Screening films that contain aluminium for a given electron affinity

The question was which of these 12 films that contain aluminium reaches an electron affinity of 3.969 eV, give or take 0.030 eV. I worked through them one by one with HSE06@PBE in GPAW. All structures had been relaxed with PBEsol first, and I used them as they were.

Earlier calculations give the band gap for each candidate, as follows:

| candidate | crystal structure | film | band gap (eV) |
|---|---|---|---|
| AlInP2(11-20) | P3m1 | 18.0 Å | 2.0 |
| AlGaPN(010) | Cm | 8.7 Å | 1.7 |
| Li3Al3Br2F10(110) | – | 9 Å, Br at the surface | 5.9 |
| AlGa4As5(100) | Imm2 | 8.1 Å | 1.6 |
| Al2SbP(11-20) | R3m | 8.2 Å | 1.5 |
| AlGaO3(10-11) | R-3 | 8.1 Å | 4.6 |
| Al2AsP(11-20) | P3m1 | 3.9 Å | 2.9 |
| AlGaIn3P5(010) | Cm | 4.0 Å | 2.5 |
| GaAl3N4(010) | Cm | 4.7 Å | 3.1 |
| GaAlN2(110) | – | 10 Å, Al at the surface | 1.8 |
| AlInAs2(11-20) | R3m | 4.2 Å | 2.4 |
| Al2GaAs3(010) | Imm2 | 6.0 Å | 0.9 |

I chose with one rule in mind: for films that contain aluminium, earlier results show the band gap and the electron affinity mostly move in opposite directions, so a larger band gap points to a smaller electron affinity.

First up was AlGaIn3P5(010), at 3.434 eV.

Too low. Next I took Al2GaAs3(010), whose band gap is smaller (0.9 eV), and got 4.685 eV.

A linear estimate from the two latest results gives a band gap near 1.8 eV. I picked GaAlN2(110), whose band gap of 1.8 eV is closest, and found 3.268 eV.

From a linear estimate based on the last two results, the target should be near a band gap of 1.4 eV. The closest remaining candidate is Al2SbP(11-20), at 1.5 eV, which gave 3.985 eV.

So this is the crystal I was looking for, and I stopped after four runs.